**Setting the mean nearest-neighbour distance of HgPbSe2 (R-3m) through the pressure**

Here is the question. At which pressure does the mean nearest-neighbour distance of HgPbSe2 (R-3m) reach 2.913 Å, within 0.005 Å? We answer it with MACE-MPA-0 calculations in MACE 0.3.16. There are runs at 0, 1.5, 3 and 6 GPa. Those are the only settings we can use.

We start at 1.5 GPa. The result is 2.939 Å. Right now we are too high. From physics, pressure usually brings the atoms closer together. So the next run should use 6 GPa. That run gives 2.876 Å. The last two runs define a straight line. That line reaches the target around 3.4 GPa. So we go to 3 GPa, which gives 2.916 Å. That result falls inside the tolerance. The search ends here, with three runs in total.